## Picking, from crystals that contain ruthenium, a crystal with a chosen density of states near the Fermi level

Problem: which of 9 crystals that contain ruthenium has a density of states near the Fermi level of 0.6 states/eV per atom, within 0.1 states/eV per atom? The density of states near the Fermi level is calculated for one candidate at a time with r2SCAN+rVV10 in VASP. These values were computed on structures relaxed beforehand with PBE. Already available for each candidate is its mean atomic mass, as listed here.

```
candidate   structure  mean atomic mass (u)
Al4RuMo          Cmmm                    51
Co3RuSi3Ge         R3                    54
Al5CoNi3Ru       Amm2                    47
Ba2TiRuO6      P4/mmm                    52
La2Ru2I      P6_3/mmc                   121
TaAlAgRu        F-43m                   104
LaRu3Sn2       P6/mmm                   113
HfRuC           P-62m                    97
MgRuAs2           R3m                    69
```

Here we rely on earlier results for crystals that contain ruthenium, in which a higher mean atomic mass mostly goes together with a higher density of states near the Fermi level. Starting with Ba2TiRuO6, the calculation gives a density of states near the Fermi level of 0.1 states/eV per atom. As the value falls short of the target, the next candidate should have a higher mean atomic mass. This is HfRuC, at 97 u, which gives 0.4 states/eV per atom. To bring the value up, the next candidate has a higher mean atomic mass: LaRu3Sn2 (113 u). It returns 0.9 states/eV per atom. Next, a linear estimate gives a mean atomic mass of about 103 u, and TaAlAgRu, with 104 u, is the closest candidate left. It gives 0.9 states/eV per atom. After four runs, the search stops. Given the results and the guiding rule, the wanted crystal should have a mean atomic mass between 97 u and 104 u, yet no candidate still untried lies in that range. Of all the crystals computed, HfRuC came closest, with 0.4 states/eV per atom.